Which of 13 crystals that contain phosphorus has a band gap of 0.8 eV, within 0.1 eV? The band gap is calculated with rev-vdW-DF2 in CP2K 2026.2, one candidate at a time. The geometries come from an earlier relaxation with PBEsol. Each candidate is listed below with its known mean atomic mass.

```
candidate          mean atomic mass (u)
Ta5P6 (P6_3/mcm)                     99
MgAlPO5 (P2_1/c)                     20
Al2Ga2SbAs2P (Cm)                    62
Ga4SbAs2P (Cm)                       73
Ga5Sb2AsP2 (Cm)                      73
VP (NiAs type)                       41
AlBP2 (P3m1)                         25
Ni3Sb2PCl (C2)                       69
B2PN (P-4m2)                         17
Al2AsP (R3m)                         40
Al2GaInP4 (Pm)                       45
Al5GaAs4P2 (Cm)                      47
Al3GaSbAs2P (Cm)                     57
```

For crystals that contain phosphorus, a higher mean atomic mass mostly goes with a smaller band gap. The search uses this trend to pick candidates.

We start with Al2AsP. The calculated band gap is 1.4 eV.

The result is too high. We turn to a higher mean atomic mass and choose Al5GaAs4P2 (47 u). It yields 1.5 eV.

The result for Al5GaAs4P2 moved away from the target. This goes against the rule of thumb. So the mean atomic mass is not all that counts. The search goes on. Since the result is too high, Al2Ga2SbAs2P comes next. Its mean atomic mass of 62 u is higher. The calculation gives 0.5 eV.

From the last two results, a linear estimate gives a mean atomic mass of about 58 u. Among the remaining crystals, Al3GaSbAs2P is nearest, at 57 u. The calculation gives 0.8 eV.

This is the crystal that was sought.